**A search of films with (100) faces for a prescribed ionisation energy**

The aim is to identify, among 14 films with (100) faces, a crystal with an ionisation energy within 0.090 eV of 5.033 eV. The ionisation energy is obtained with PBEsol in Quantum ESPRESSO 7.5 for a single candidate at a time. Earlier calculations provide the band gap for every candidate. These values are given in the following table.

| candidate | crystal structure | film | band gap (eV) |
|---|---|---|---|
| La2AlGaO6(100) | I4/m | 8.1 Å | 3.223 |
| GaIn2As2N(100) | Imm2 | 5.8 Å | 0.639 |
| TiO2(100) | P4_2/mnm | 4.6 Å | 3.339 |
| Zn3Hg2Te5(100) | I-4m2 | 4.4 Å | 1.469 |
| TaNbO5(100) | Pmn2_1 | 5.8 Å | 2.264 |
| Cd4HgTe5(100) | Imm2 | 4.6 Å | 1.789 |
| MgHg4S5(100) | I-4m2 | 4.1 Å | 1.328 |
| Al2B3N5(100) | C2 | 6.3 Å | 3.255 |
| MgHg4Te5(100) | I-4m2 | 6.9 Å | 0.738 |
| HfMoO5(100) | Pmn2_1 | 7.7 Å | 2.096 |
| InCd2CuS4(100) | I-42m | 11.3 Å | 0.818 |
| AlGa4AsP4(100) | Imm2 | 3.9 Å | 1.713 |
| Pb3TeSeS(100) | I4mm | 6.5 Å | 0.425 |
| GaAlN2(100) | Pca2_1 | 13.6 Å | 2.240 |

Within films with (100) faces, earlier calculations show that a higher ionisation energy mostly accompanies a larger band gap. Candidates are chosen with this in mind. The first candidate is MgHg4S5(100), for which the ionisation energy comes out as 5.646 eV. Being too high, this result points to a crystal with a smaller band gap. The choice falls on MgHg4Te5(100) (0.738 eV), which yields 4.891 eV. On a linear estimate from the two most recent results, the target corresponds to a band gap near 0.849 eV. The closest remaining candidate is InCd2CuS4(100), at 0.818 eV. Its result is 4.948 eV. The search thus ends with this crystal, whose value matches the target of 5.033 eV within the tolerance.